This search targets a mean nearest-neighbour distance of 2.159 Å, within 0.002 Å, for Ba2HfTiO6 (P4/mmm), varying the biaxial strain in the (100) plane. All runs use LDA in VASP 6.6.1. Runs can be performed at -3, -1.5, 0, +1.5 and +3 %, and at no other setting.

At 0 %, the first run yields 2.153 Å. It is known that stretching a crystal usually moves its atoms apart. As the value was too low, the search moved to +3 %, and the result was 2.166 Å. The linear estimate from the last two runs is about +1.4 %. The run is made at +1.5 %, the nearest available setting, and gives 2.160 Å. The result agrees with the target of 2.159 Å within the tolerance, so no further runs were made.